The target is a mean nearest-neighbour distance of 1.629 Å, with a tolerance of 0.030 Å, among 14 crystals that contain fluorine. Each candidate is calculated in turn with PBEsol in VASP.

For each candidate, the table gives the mean atomic mass, which is known beforehand.

| candidate | mean atomic mass (u) |
|---|---|
| CsSbF6 (R-3) | 46.1 |
| MoTeN3F3 (Cm) | 40.3 |
| Cs3RbF4 (Pm-3m) | 70.0 |
| InF3 (P321) | 43.0 |
| ZrPbS2F2 (P4mm) | 66.8 |
| TaClF3 (cubic perovskite) | 54.7 |
| InH3NF3 (Aem2) | 23.6 |
| Mg3CdH6F2 (Amm2) | 19.1 |
| K2PbIF6 (Fm-3m) | 52.6 |
| Al2GaF9 (P-3m1) | 24.6 |
| AgSiF6 (P-1) | 31.2 |
| RbBF4 (Cmcm) | 28.7 |
| AlAgPt2F12 (P-1) | 47.1 |
| NaLi3F4 (Pm-3m) | 15.0 |

Guided by earlier results for crystals that contain fluorine, the search assumes that a higher mean atomic mass mostly means a larger mean nearest-neighbour distance.

The search begins with CsSbF6, which gives 2.059 Å. The result exceeds the target. Moving to a lower mean atomic mass, the next candidate is RbBF4 (28.7 u), which gives 1.645 Å. That makes it the crystal sought, and the search stops after two runs.